Here is our question. At which biaxial strain in the (0001) plane does the mean nearest-neighbour distance of SiSn (R3m) reach 2.587 Å, within 0.003 Å? We answer it with PBEsol calculations in VASP. Only the following settings can be chosen for a run: -3, -2, -1 and 0 %.

At 0 %, the first calculation yields 2.594 Å. The current value is too high. Here the physics helps, since stretching a crystal usually moves its atoms apart. The next setting is therefore -1 %. It gives 2.578 Å. The settings -1 % and 0 % are neighbours. The target of 2.587 Å lies between their results. Neither result is within the tolerance, though. The closer one is 0 %, with 2.594 Å. A straight line between the two results reaches the target at about -0.4 %.